The target is a transverse strain of -0.32 % for MgSiP2 (I-42d), within 0.06 %. To find the strain along [110] under uniaxial stress that gives it, runs with BLYP in VASP were made. For this search, the permitted settings are -2, -1, +1 and +2 % and no others.

At -2 %, the first run gives 0.59 %. So far the value is too high. Since a crystal that is stretched in one direction usually shrinks across it, the next setting lies on the side that corrects this, and -1 % gives 0.30 %.

A straight line through the last two runs reaches the target at about +1.1 %. The nearest available setting is +1 %, which gives -0.31 %. Since the result falls within the tolerance of the target, the search ends.